A target shear modulus among crystals of two elements

Among 12 crystals of two elements, I looked for one with a shear modulus of 34 GPa, give or take 5 GPa. Each candidate was calculated separately with PET-OMat-S in UPET. Earlier calculations give the following volume per atom for the candidates:

| candidate | structure | volume per atom (Å³) |
|---|---|---|
| Si5Ge3 | Pmm2 | 21.54 |
| Cr7W6 | R-3m | 13.77 |
| TaBe12 | I4/mmm | 8.64 |
| Ta6C5 | C2/m | 12.13 |
| BaO | rock salt | 22.08 |
| Cu5Au2 | C2/m | 13.71 |
| ScCd | CsCl type | 22.28 |
| CrP | Pnma | 12.19 |
| FeCo3 | P-3m1 | 11.04 |
| Co4N | Pm-3m | 10.29 |
| SrLi2 | cubic Laves | 32.28 |
| ZrB | rock salt | 14.75 |

Earlier results for crystals of two elements show that a larger volume per atom mostly goes with a lower shear modulus, so that's a useful guide for picking the next candidate.

Cr7W6 comes first, at 71 GPa.

That's too high, so next is a crystal with a larger volume per atom: Si5Ge3, at 21.54 Å³. It gives 54 GPa.

Drawing a straight line through the previous two points, the target should be near a volume per atom of 30.68 Å³. The nearest remaining candidate is SrLi2, at 32.28 Å³, which gives 2 GPa.

That's below the target. Next is ScCd, whose volume per atom is smaller at 22.28 Å³, and it gives 33 GPa.

It's within the tolerance, so this is the one. Total: four runs.